The question was what biaxial strain in the (001) plane brings the strain normal to the plane of Al2CuPt (P2/m) to 3.2 %, give or take 0.3 %. I searched for the answer with PBEsol in VASP. I can't choose the setting freely. The runs can be done at -3, -1.5, +1.5 and +3 % and at no other values.

Starting at +3 %, I got a value of −2.4 %. The last result was too low, and since a crystal that is stretched in a plane usually gets thinner across it, −1.5 % was the sensible next setting. That run gave 1.4 %. The last two runs, joined by a straight line, point to about −3.6 %. I went with −3 %, the closest I could do, which gave 3.1 %. This meets the target of 3.2 % within the tolerance, and I ended the search after three runs.